Here there are 13 crystals that contain tin, and the goal is the one whose minimum direct gap comes to 3.7 eV, within 0.1 eV. Each candidate is calculated separately with LDA, using SIESTA. The crystal structures were relaxed beforehand with rev-vdW-DF2, and these calculations start from those structures.

Each candidate's mean atomic mass is already available, as listed here:

```
candidate    structure  mean atomic mass (u)
SiSn2S4         P2_1/c                  56.2
BaSnF4          P4/nmm                  55.3
CdSn3O4             Cm                  66.6
SnBiSbTe4          R3m                 137.1
SnF2        P2_12_12_1                  52.2
Ge3SnTeSe3          Pm                  87.6
CdSnO2          P4/nmm                  65.8
SnO             P4/nmm                  67.4
ZnSnO2            C2/m                  54.0
CdSn5O6           P4mm                  66.8
ZnSn3O4           P4mm                  60.7
MgSnO2          P2_1/m                  43.8
SrSn3O4             Cm                  63.5
```

What guides the choice is a trend in earlier results for crystals that contain tin: where the mean atomic mass is higher, the minimum direct gap is mostly smaller.

Beginning with CdSnO2, we get a minimum direct gap of 1.3 eV. Since that is too low, SnF2, with a lower mean atomic mass of 52.2 u, is next. Result: 3.7 eV. That settles it: this crystal is the one we were looking for.